# MoSe2 (single layer): band gap against share of Se replaced by S

At which share of Se replaced by S does the band gap of MoSe2 (single layer) reach 2.188 eV, to within 0.010 eV? Calculations with HSE06@PBE in GPAW 26.7.0 answer this. The structures used here were relaxed in advance at the PBE level. The available settings are 0, 16.7, 50, 83.3 and 100 %, and no others.

Starting at 0 %, the value comes out at 1.939 eV.

Since the first run sat at the edge of the available settings and its value was too low, the remaining settings all lie on one side. Of these, 50 % is tried next and gives 2.039 eV.

The step was in the right direction but fell short. A run at 83.3 % gives 2.146 eV.

Drawing a straight line through the last two results puts the target near 96 %. At 100 %, the nearest available, the value is 2.188 eV.

The result is within the tolerance. The search is complete after four runs.